Which of 12 crystals of space group P4/mmm that contain tungsten has a maximum zone-centre phonon frequency without LO shift of 269 cm⁻¹, within 6 cm⁻¹? To answer this, PET-OMAD-S calculations are run in UPET on one candidate after another. For all candidates the mean atomic mass is available in advance, as shown below.

| candidate | mean atomic mass (u) |
|---|---|
| WMo3 | 117.92 |
| HfWSi2 | 104.62 |
| BaHf2W2S6 | 95.85 |
| Al5AuW2 | 87.44 |
| TaNbW2 | 160.38 |
| Ti2Al5W | 51.81 |
| CaHf2W2S6 | 87.01 |
| TiTaAl5W | 68.45 |
| Ti2PtW | 118.66 |
| WMoSi4 | 65.36 |
| TiAlW2 | 110.63 |
| SrHf2W2S6 | 91.33 |

The choice was guided by a trend seen in earlier results for crystals of space group P4/mmm that contain tungsten, namely that a higher mean atomic mass mostly comes with a lower maximum zone-centre phonon frequency without LO shift. The first candidate is CaHf2W2S6, and its maximum zone-centre phonon frequency without LO shift comes out as 395 cm⁻¹. This is too high, so a crystal with a higher mean atomic mass is tried next: TaNbW2, whose mean atomic mass is 160.38 u. It gives 239 cm⁻¹. Since the result lies below the target, the next candidate should have a lower mean atomic mass. This is Ti2PtW, with 118.66 u, and its calculation gives 266 cm⁻¹. Since this lies within the tolerance, the crystal in question is the one sought, and the search stops after three runs.